At which pressure the lattice parameter c of WO3 (P4/ncc) reaches 7.707 Å, within 0.003 Å, is determined below by a series of PET-OMat-S calculations in UPET 0.3.1. The available runs are restricted to the settings 0, 2, 4 and 8 GPa.

A first calculation at 4 GPa gives 7.680 Å. The last value was too low. Because pressure usually shortens the lattice parameters, the search continued at 2 GPa, where the value is 7.702 Å.

Since the last step did not go far enough, the setting is advanced to 0 GPa, which yields 7.716 Å. No available setting reproduces the target of 7.707 Å within the tolerance. It lies between the results for the neighbouring settings 0 GPa and 2 GPa, of which 2 GPa is closer, with 7.702 Å. Linear interpolation between the two gives about 1.3 GPa.